Target band gap within crystals of three elements

Among 11 crystals of three elements, one with a band gap of 3.7 eV, within 0.2 eV, is sought. Each candidate gets its own PBE0@PBE calculation in GPAW 26.7.0. These calculations use structures previously relaxed with LDA.

The mean atomic mass is already known for every candidate and is listed below.

| candidate | mean atomic mass (u) |
|---|---|
| Li8GeO6 (P6_3cm) | 15 |
| BPO4 (P3_121) | 18 |
| SiSeS (Pc) | 46 |
| LaTaO4 (P-4m2) | 64 |
| MgSiN2 (Pna2_1) | 20 |
| HfSnO4 (Pm) | 60 |
| MgSnO3 (R-3) | 38 |
| Tl2TeCl6 (Fm-3m) | 83 |
| ZnGeAs2 (I-42d) | 72 |
| GaPO4 (P3_121) | 27 |
| AlIn5N6 (P31m) | 57 |

Earlier results for crystals of three elements show that those with a higher mean atomic mass mostly have a smaller band gap. This guides the choice.

1. A first calculation for ZnGeAs2 gives 1.7 eV.
2. Since the value is too low, AlIn5N6 is tried next for its lower mean atomic mass of 57 u. It gives 2.0 eV.
3. To raise the result, the next crystal has a lower mean atomic mass: MgSnO3, at 38 u. Its calculation gives 5.3 eV.
4. A straight line through the last two results puts the target at a mean atomic mass of about 47 u. Of those left, SiSeS comes nearest (46 u) and gives 3.7 eV.

The search ends here, with this crystal as the answer.